Selecting from films that contain lanthanum by ionisation energy

This search asks which of 12 films that contain lanthanum has an ionisation energy of 2.096 eV, within 0.200 eV. We calculate the ionisation energy with PBEsol in Quantum ESPRESSO, one candidate at a time. Each candidate already has a band gap from earlier calculations. The table collects these values.

```
candidate	crystal structure	film	band gap (eV)
LaCl3(0001)	P6_3/m	8.6 Å	3.995
LaH3(110)	Fm-3m	11.7 Å	0.605
La2O3(001)	P-3m1	18.1 Å	3.915
LaY3O6(010)	Cm	7.3 Å	2.719
Ba2LaNbO6(010)	C2/m	6.1 Å	2.369
LaSeF(11-20)	P6_3/mmc	6.3 Å	1.804
LiLa2TaO6(010)	P2_1/c	11.5 Å	3.529
LaBO3(010)	Pnma	10.2 Å	3.707
La2FeS2O2(010)	C2/m	5.8 Å	0.176
LaTaN2O(110)	Fmmm	5.6 Å	2.005
LaYV2O8(100)	I-4m2	3.6 Å	3.340
La2AlGaO6(100)	I4/m	5.4 Å	3.323
```

This trend holds for films that contain lanthanum in earlier results: as the band gap gets larger, the ionisation energy mostly gets higher. It guides which candidate comes next.

The search begins with LiLa2TaO6(010), which gives 5.623 eV. Too high, so we choose LaH3(110), whose band gap is smaller at 0.605 eV. Its result is 2.462 eV. A linear estimate from the last two results places the target near a band gap of 0.266 eV. The closest remaining candidate is La2FeS2O2(010), at 0.176 eV, which yields 2.212 eV. The result falls within the tolerance of the target, so this crystal is the one sought, found after three runs.